Screening of crystals that contain gallium for a target band gap

Among 11 crystals that contain gallium, one with a band gap of 2.98 eV, within 0.04 eV, is to be found. Candidates are calculated one at a time with HSE06 in VASP. The geometries used here come from an earlier relaxation with PBEsol. Listed below is the mean atomic mass of each candidate, known beforehand.

| candidate | mean atomic mass (u) |
|---|---|
| Ga3SbP2 (I-4m2) | 65.48 |
| AlGaInAs3 (Cm) | 72.72 |
| AlGa2BP4 (Cm) | 37.64 |
| LuGaAsP (Pmm2) | 87.65 |
| AlGaCu2O4 (P312) | 35.97 |
| Ga3InAs4 (Cc) | 77.96 |
| Ga5InAs5N (P3m1) | 71.00 |
| Y2ScGaN4 (R-3m) | 43.56 |
| AlGa2Sb2As (Imm2) | 80.81 |
| Al2Ga2Sb3As (Cm) | 79.20 |
| GaIn2As2P (P3m1) | 80.03 |

Among crystals that contain gallium, a higher mean atomic mass has mostly gone with a smaller band gap in earlier results. The choice is guided by this.

A first calculation, for AlGaInAs3, gives 1.42 eV.

The result is too low, so a crystal with a lower mean atomic mass is taken next: AlGaCu2O4, with 35.97 u. It gives 2.97 eV.

This crystal is the one sought, and the search ends.